Question: which biaxial strain in the (001) plane gives ZrTiPb2O6 (I4/m) a volume per atom of 13.5 Å³, to within 0.1 Å³? Runs with Quantum ESPRESSO 7.5 at the PBEsol level settle it. We can run at -1.5, 0, +1.5 and +3 % and at no other setting.

The run at 0 % comes first and gives 13.0 Å³. Because stretching a crystal usually gives it more volume, a result that is too low points to +1.5 %. That run gives 13.2 Å³. A straight line through the last two runs reaches the target near +3.8 %. The nearest available setting, +3 %, gives 13.5 Å³. That matches 13.5 Å³ within tolerance, so the search stops here, after three runs.

The table lists every run above in order.

```
strain (%)  volume per atom (Å³)
0                           13.0
1.5                         13.2
3                           13.5
```